Among 13 crystals that contain magnesium, one with a minimum direct gap of 1.303 eV, within 0.200 eV, is wanted. The calculations are done with HSE06@PBE in GPAW, candidate by candidate. For the structure relaxation, PBE was used, which is not the method behind the values shown here. The table below lists the mean atomic mass of each candidate, which is already known.

```
candidate	mean atomic mass (u)
KMgAs (P4/nmm)	46
MgZn2CdSe4 (P-42m)	73
MgBeO2 (P3m1)	16
MgHfAl2O6 (R32)	35
Mg6Te2SeS3 (P3m1)	48
Mg3Cd5Te8 (Pm)	103
Mg3Se2S (Imm2)	44
Ba2MgF6 (P-3m1)	46
MgCdTe2 (P3m1)	98
MgZn3SeS3 (Pm)	49
Mg2Cd2TeSe3 (Pmm2)	80
MgGeO3 (R-3)	29
Rb2Mg2BiSb (P4mm)	92
```

We can narrow the search with a trend seen in earlier results for crystals that contain magnesium: those with a higher mean atomic mass mostly have a smaller minimum direct gap. For Mg3Se2S, the first candidate, the calculated minimum direct gap is 3.575 eV. Too high. The next choice is Mg2Cd2TeSe3, with a higher mean atomic mass of 80 u, and it yields 1.739 eV. From a linear estimate, a mean atomic mass of about 89 u should hit the target. Of the remaining crystals, Rb2Mg2BiSb is closest at 92 u, and its result is 1.259 eV. This crystal is the one we were looking for, so the search ends after three runs.